**Identifying a crystal with a specified mean nearest-neighbour distance among crystals of space group P-6m2**

The question is which of 9 crystals of space group P-6m2 has a mean nearest-neighbour distance within 0.040 Å of 2.030 Å. CHGNet 0.3.0 calculations in the chgnet package are done for one candidate at a time.

Known values of mean atomic mass for each candidate are given in the table.

```
candidate   mean atomic mass (u)
La2Au2SnAs                144.23
MgZnO2                     30.42
Au3Pd                     174.33
KSrCO3F                    29.39
AlGaW4C2                  107.01
KCaCO3F                    22.60
TaMoN2                     76.23
KMgCO3F                    20.34
Sc2NiSnO6                  36.33
```

For crystals of space group P-6m2, earlier results indicate that the mean nearest-neighbour distance is mostly larger when the mean atomic mass is higher. This rule guided the next choice.

The first candidate is TaMoN2, with a mean nearest-neighbour distance of 2.163 Å.

The value is above the target, and Sc2NiSnO6, with a lower mean atomic mass of 36.33 u, is tried next. It gives 2.018 Å.

The search ends here, as this crystal fits the target. In total, two runs were made.